**A target density among crystals that contain titanium**

We're looking through 11 crystals that contain titanium for a density of 4.73 g/cm³, with a tolerance of 0.10 g/cm³. The density of each candidate is calculated with PBE in CP2K 2026.2 as we go.

For every candidate, we already know the mean atomic mass, listed here:

| candidate | mean atomic mass (u) |
|---|---|
| Ti2VMoSi8 (C222) | 38.9 |
| TiMoN (I4_1md) | 52.6 |
| K2TiF6 (P-3m1) | 26.7 |
| TiC (P6_3mc) | 29.9 |
| HfTiTa2N4 (P2/m) | 80.5 |
| Ti3Mo2N5 (Immm) | 40.6 |
| SrCaTi2O6 (Amm2) | 31.9 |
| TiO2 (fluorite) | 26.6 |
| HfTiSe4 (Imma) | 90.4 |
| Ti2FeCo (Heusler) | 52.6 |
| ZrTiSi2 (P2/m) | 48.8 |

Going by earlier results for crystals that contain titanium, those whose mean atomic mass is higher mostly have a density that is higher. That steers the next pick.

First up is K2TiF6, at 2.84 g/cm³.

The result lies below the target. The next candidate therefore has a higher mean atomic mass, namely Ti3Mo2N5 at 40.6 u, and gives 6.85 g/cm³.

Taking a straight line through the last two results, the target lands at a mean atomic mass near 33.3 u, so we try SrCaTi2O6, at 31.9 u, and get 4.35 g/cm³.

Below the target. Next is Ti2VMoSi8, whose mean atomic mass is higher at 38.9 u, giving 4.75 g/cm³.

This is the crystal that meets 4.73 g/cm³, and we stop.